I want to find the biaxial strain in the (110) plane at which the minimum direct gap of Cs3TaO8 (I-42m) reaches 3.37 eV, within 0.01 eV, using PBE calculations in CP2K. All geometries come from an earlier relaxation with r2SCAN. I can only run the calculations at -1.5, 0, +1.5 and +3 %.

I started at 0 % and got 3.33 eV. That falls short of the target. I needed a second point to see the direction and took +3 %: 3.24 eV. The last two runs, joined by a straight line, point to about −1.3 %. The closest I can take is −1.5 %, which gives 3.37 eV. Good enough: the result is within tolerance, and I made three runs in total.